Target: a mean nearest-neighbour distance of 2.8441 Å for TaNb6 (I4/mmm), within 0.0009 Å. Calculations with PBEsol in the unnamed plane-wave code search over biaxial strain in the (001) plane. The search is limited to runs at 0, +0.8, +1.6 and +2.4 %.

Run one: 0 %, with 2.8322 Å. So far the result is too low, and stretching a crystal usually moves its atoms apart. The search therefore moves to +1.6 %: 2.8444 Å. The result lies within tolerance, and the search is complete after two runs.